At which pressure does the minimum direct gap of CeO2 (CdI2 type) come to 2.43 eV, within 0.02 eV? We determine this with r2SCAN+rVV10 in the unnamed code. Calculations are possible at -1, 0, 0.3, 0.7, 1.5, 3, 5, 7.5 and 10 GPa and at no intermediate or further settings.

The first run, at 0 GPa, gives 2.63 eV. To find the direction from a value that is too high, we add a run at -1 GPa, which yields 2.71 eV. A straight line through the two latest results crosses the target near 2.50 GPa. We therefore calculate at 3 GPa, the nearest setting, and get 2.52 eV. The last two runs, joined by a straight line, point to about 4.89 GPa. At 5 GPa, the nearest available setting, the result is 2.47 eV. Drawing a straight line through the last two results, we expect the target at about 6.60 GPa. The nearest setting, 7.5 GPa, yields 2.42 eV. With this value inside the tolerance, no further run is needed.